Which of 12 crystals that contain calcium has a density of 3.45 g/cm³, within 0.20 g/cm³? Candidates are calculated one after another with MACE-MPA-0 in MACE 0.3.16. For each candidate, the known mean atomic mass is given in the following table.

```
candidate      structure  mean atomic mass (u)
CaF2                Pnma                    26
BaCaMg4P4           P2/m                    40
BaCaRuO4            I4mm                    49
CaNbSO2           P4/mmm                    39
CaLiNbSnO6         F-43m                    35
CaGeBC            P4/nmm                    34
Ba2CaGe4PbO12     I4/mmm                    50
CaTaFePbO6         F-43m                    58
Ca3CO              Pm-3m                    30
Ca2ScTaO6          Fm-3m                    40
CsCa2Nb3O10       P4/mmm                    41
SrCaCd4Sb4          C2/m                   106
```

For crystals that contain calcium, earlier calculations indicate that the density is mostly higher where the mean atomic mass is higher. Candidates are selected with this in mind.

For CaLiNbSnO6, the first candidate, the density comes out as 4.51 g/cm³. Since the value is too high, CaF2 is calculated next for its lower mean atomic mass of 26 u. The result is 3.34 g/cm³. This matches 3.45 g/cm³ within the tolerance, so the search is concluded with this crystal.